We search for the pressure that brings the mean nearest-neighbour distance of Li13Sn5 (P-3m1) to 2.640 Å ± 0.009 Å, using PBEsol in the unnamed plane-wave code. Only 0, 3, 6 and 9 GPa can be used as settings for the runs.

A first calculation at 0 GPa returns 2.773 Å. The current value is too high. It is known that pressure usually brings the atoms closer together. Accordingly, 3 GPa comes next and yields 2.698 Å. By a linear estimate, the target lies at about 5.3 GPa. The next run uses 6 GPa, the nearest available, and gives 2.641 Å. This meets the target within the tolerance, which ends the search.